**Mean nearest-neighbour distance among crystals that contain titanium**

Task: among 13 crystals that contain titanium, find one with a mean nearest-neighbour distance of 2.52 Å, within 0.03 Å. Each candidate is calculated in turn with PBEsol in VASP. The table below gives the known mean atomic mass of each candidate.

| candidate | structure | mean atomic mass (u) |
|---|---|---|
| MgTiBi2S6 | R3 | 68.2 |
| ZrTi2SnO8 | P-4m2 | 36.1 |
| Ti2VCN2 | P3m1 | 31.1 |
| Ti2InS4I | P4/mmm | 58.2 |
| HfTiIr6 | Fm-3m | 172.5 |
| BaSrTiO4 | I4mm | 48.1 |
| KTiPBr2 | P-6m2 | 55.5 |
| YTiAl2O6 | I-42m | 28.7 |
| TiNbAl4Ni2 | Pmm2 | 45.8 |
| Ti4NiRh5 | P4/mmm | 76.5 |
| Ba2SrTiMoO8 | R3m | 48.8 |
| TiCo2RuSi8 | P4/mmm | 41.0 |
| TiAlRu | Amm2 | 58.6 |

We choose by mean atomic mass. For crystals that contain titanium, a higher mean atomic mass has mostly gone with a larger mean nearest-neighbour distance.

The calculation for TiCo2RuSi8 comes first. It gives a mean nearest-neighbour distance of 2.34 Å.

This is too low, so we need a higher mean atomic mass. MgTiBi2S6 has 68.2 u. Its result is 2.50 Å.

This crystal fits. The search stops here.